Finding the thickness of a film with (11-20) faces that gives CdGeN2 (P3m1) a desired surface energy

Suppose we need the surface energy of CdGeN2 (P3m1) to be 0.52 J/m², within 0.01 J/m². Calculations with PET-OMat-S in UPET 0.3.1 tell us which thickness of a film with (11-20) faces achieves this. Calculations are available only at the following settings: 4.9, 6.6, 8.2 and 9.8 Å.

A first calculation at 6.6 Å yields 0.55 J/m². The value is too high, and the direction to move is not yet known, so a second run follows at 8.2 Å. It yields 0.52 J/m². With that, the target is met within the tolerance, and the search ends.